## Finding the pressure that gives NaYF4 (R-3m) a chosen minimum direct gap

For NaYF4 (R-3m) I look for the pressure at which the minimum direct gap comes to 7.163 eV, within 0.020 eV, using LDA calculations in GPAW. My calculations are limited to the following settings: 0, 2.5, 5 and 7.5 GPa.

I begin at 0 GPa, which gives 6.808 eV. My first run used a setting at one end of the range, and the value came out too low. That leaves settings on one side only, so I try 2.5 GPa next, which gives 6.934 eV.

If the value changed linearly, the target would be reached at about 7.0 GPa. The closest available setting is 7.5 GPa. It gives 7.163 eV. That is within the tolerance, so I stop here.